Among 9 crystals of three elements, we look for one with a band gap of 2.13 eV, within 0.20 eV, calculating the band gap with r2SCAN in the unnamed plane-wave code for one candidate at a time.

The shortest interatomic distance of each candidate is known from earlier calculations and is listed below.

```
candidate         structure  shortest distance (Å)
K2MgH4               I4/mmm                  2.002
TlCdBr3    cubic perovskite                  2.731
ZrSiO4             I4_1/amd                  1.624
V2AlC              P6_3/mmc                  2.009
CsOH                 Cmc2_1                  0.971
ZnSnP2         chalcopyrite                  2.380
K2PtH6                Fm-3m                  1.640
TlRhO2                 R-3m                  2.064
CsHS                   I4/m                  1.354
```

In earlier results for crystals of three elements, candidates with a larger shortest interatomic distance mostly had a smaller band gap, so we let the shortest interatomic distance steer the search.

Calculating K2PtH6 first, we find a band gap of 4.36 eV.

To bring the result down, we pick a crystal with a larger shortest interatomic distance, namely TlRhO2 (2.064 Å), and obtain 0.00 eV.

The last two results, joined by a straight line, suggest a shortest interatomic distance of about 1.857 Å. Among the remaining crystals, K2MgH4 with 2.002 Å is closest. Its result is 4.04 eV.

This is too high, so we turn to a crystal with a larger shortest interatomic distance: V2AlC, whose shortest interatomic distance is 2.009 Å. It gives 0.00 eV.

None of the candidates left untried has a shortest interatomic distance between 2.002 Å and 2.009 Å, which is where the results and the search rule place the crystal we want. We therefore close the search without a match. Of all the crystals computed, K2MgH4 came nearest, at 4.04 eV.